The task was to identify which of 11 crystals of three elements has an elastic constant C11 of 101 GPa within 10 GPa. The elastic constant C11 was computed successively for individual candidates with SevenNet-0 in SevenNet. The volume per atom of each candidate, known from earlier calculations, is listed in the following table.

| candidate | structure | volume per atom (Å³) |
|---|---|---|
| YCdPd | P-62m | 22.12 |
| TiWC2 | P4/mmm | 10.31 |
| ZrHfN2 | P4/nmm | 12.00 |
| SrPb2F6 | P-3m1 | 17.57 |
| MgFeGe | P-62m | 15.05 |
| MgZn5Te6 | R3 | 30.37 |
| YScN2 | P4/mmm | 13.30 |
| CuAu5Sn6 | P-3m1 | 23.06 |
| HgSO4 | F-43m | 26.89 |
| CaMnS2 | R3m | 26.56 |
| TiCo3Cu4 | P3m1 | 11.93 |

Among crystals of three elements, a larger volume per atom has mostly been found together with a lower elastic constant C11 in earlier results, and the selection of candidates was guided accordingly.

The search started with YScN2, whose elastic constant C11 comes out as 322 GPa.

Since the result is too high, CuAu5Sn6, whose volume per atom is larger at 23.06 Å³, was calculated next, giving 78 GPa.

A straight line through the two most recent results meets the target at a volume per atom near 22.14 Å³. The nearest remaining candidate, YCdPd with 22.12 Å³, gives 103 GPa.

This agrees with the target of 101 GPa within the tolerance, so this crystal is the one sought, identified after three runs.